At what thickness of a film with (110) faces does the band gap of SiTe2 (I-42d) reach 1.007 eV, within 0.007 eV? Calculations with PBEsol in GPAW 26.7.0 answer this. Each run must use one of the listed settings. These are 6.7, 11.1, 15.5 and 20 Å.

The first run, at 20 Å, gives 0.869 eV. At the end of the range, the first run gave a value that is too low. That leaves settings on one side only. Next is 11.1 Å, which gives 0.956 eV.

Closer, but not there. A run further on, at 6.7 Å, gives 1.008 eV. Close enough. The target of 1.007 eV is reached, and the search ends after three runs.